At what strain along [001] under uniaxial stress does the volume per atom of GaAlAs2 (P-4m2) reach 22.83 Å³, within 0.01 Å³? Calculations with PBEsol in Quantum ESPRESSO 7.5 are used to answer this. Calculations are available only at -0.8, 0, +0.8 and +1.6 %.

The search begins at 0 %, with a result of 22.77 Å³. The value so far is too low. Since stretching a crystal usually gives it more volume, the next setting is +0.8 %, which gives 22.83 Å³. The target value 22.83 Å³ is reached within the tolerance, which ends the search.